# Matching a wanted band gap within crystals that contain chlorine

The band gap of 14 crystals that contain chlorine is to be calculated with G0W0@PBE in VASP, one candidate at a time, until one meets 7.9 eV within 0.3 eV. All structures had previously been relaxed with PBE, a different method from the one used for the properties. The candidates and their known mean atomic mass are listed below.

| candidate | mean atomic mass (u) |
|---|---|
| KCl (CsCl type) | 37.3 |
| MgCl2 (rutile) | 31.7 |
| Cs2BrCl (R-3m) | 95.3 |
| NaClO4 (Cmcm) | 20.4 |
| CuCl (wurtzite) | 49.5 |
| LaYCl6 (P-6) | 55.1 |
| LaCl3 (P6_3/m) | 61.3 |
| RbCdCl3 (cubic perovskite) | 60.8 |
| NaLiCl2 (P4/mmm) | 25.2 |
| CsNaCl2 (R-3m) | 56.7 |
| Rb2PdCl6 (Fm-3m) | 54.5 |
| CuCl (zinc blende) | 49.5 |
| CaHClO (P6_3mc) | 23.1 |
| Rb2SnBr3Cl3 (Fmm2) | 70.6 |

The choice of candidates was guided by earlier results for crystals that contain chlorine, in which a higher mean atomic mass mostly came with a smaller band gap.

1. The search starts with Cs2BrCl, for which the band gap is 7.0 eV.
2. To raise the result, we choose a crystal with a lower mean atomic mass, Rb2SnBr3Cl3 at 70.6 u, which gives 4.0 eV.
3. Against the rule of thumb, the step to Rb2SnBr3Cl3 moved the result away from the target. The mean atomic mass is therefore not all that matters, and we carry on. Since the result lies below the target, we turn to a crystal with a lower mean atomic mass, namely KCl (37.3 u), which yields 7.5 eV.
4. From the last two results, a linear estimate suggests a mean atomic mass of about 33.5 u. Among the remaining crystals, MgCl2 (31.7 u) lies nearest and gives 7.2 eV.
5. The result for MgCl2 runs against the rule of thumb and away from the target, indicating that the mean atomic mass does not fully determine it. The search proceeds. With the result too low, the search moves to CaHClO, whose mean atomic mass of 23.1 u is lower, and obtains 7.7 eV.

Since this result lies within the tolerance, the crystal is the one sought, and no further candidates were needed.